## What biaxial strain in the (11-20) plane gives AlInO3 (R32) the mean nearest-neighbour distance we want?

We want the biaxial strain in the (11-20) plane at which AlInO3 (R32) has a mean nearest-neighbour distance of 1.9668 Å, to within 0.0020 Å, and we find it with MACE-MPA-0 calculations in MACE 0.3.16. Runs are possible at -2.25, -1.5, -0.75 and 0 %, and at no other settings.

To begin with, a run at −2.25 % gives 1.9560 Å. The value so far is too low. Since stretching a crystal usually moves its atoms apart, the next setting to try is −1.5 %, which gives 1.9663 Å. That is within the tolerance, so the search ends here after two runs.